Search over biaxial strain in the (0001) plane for a target volume per atom of InSe (P-6m2)

For InSe (P-6m2), the biaxial strain in the (0001) plane is varied until the volume per atom is within 0.1 Å³ of 29.8 Å³. All runs use PBE+D3(BJ) in VASP. The data set contains runs at -3, -1.5, 0, +1.5 and +3 % and at no other settings.

Run 1: +3 %, result 30.3 Å³.

The current value is too high. Since stretching a crystal usually gives it more volume, the next setting is 0 %, which gives 29.3 Å³.

The last two runs, joined by a straight line, give an estimate of +1.5 %. At +1.5 %, the nearest setting available, the result is 29.8 Å³.

That lies within the tolerance, so no further runs are made.